**Searching point defects in crystals that contain arsenic for a target change in volume per atom**

I look among 10 point defects in crystals that contain arsenic for one with a change in volume per atom of -0.53 % within 0.09 %, calculating each candidate in turn with r2SCAN in VASP. The table gives the distance to the site's neighbours of each candidate, taken from earlier calculations.

```
candidate     crystal structure                      defect  mean distance to neighbours (Å)
MgSnAsP              I2_12_12_1  Te-doped, cell of 32 atoms                           2.8342
BeSnAs2                   I-42d                      10% In                           2.6215
K4ZnAs2                    R-3m  Au-doped, cell of 28 atoms                           2.4253
AlIn3As2P2                 Cmm2  Sn-doped, cell of 32 atoms                           2.7038
Al2In2AsP3                   Pm  Te-doped, cell of 32 atoms                           2.7642
Cu3AsS4                   P-43m  Si-doped, cell of 32 atoms                           2.1622
MgGeAs2                   I-42d  Ga-doped, cell of 32 atoms                           2.4493
AlIn5As2P4                 P3m1  Sn-doped, cell of 48 atoms                           2.7279
GaAlAs2                      Cm   S-doped, cell of 32 atoms                           2.4673
Al3Ga3As2PN3               P31m  Zn-doped, cell of 36 atoms                           2.2504
```

Earlier results for point defects in crystals that contain arsenic show that those with a larger distance to the site's neighbours mostly have a larger change in volume per atom. I used this to choose among the candidates.

1. The first candidate is S-doped GaAlAs2, with a change in volume per atom of -0.01 %.
2. The result is too high. I move to a smaller distance to the site's neighbours and try Ga-doped MgGeAs2 (2.4493 Å), which gives 0.09 %.
3. Contrary to the rule of thumb, Ga-doped MgGeAs2 took the value further from the target. The distance to the site's neighbours clearly does not decide everything, and I go on. To bring the value down, I pick Zn-doped Al3Ga3As2PN3, with a smaller distance to the site's neighbours (2.2504 Å), and get -0.53 %.

It matches the target of -0.53 %, so the search ends with this crystal.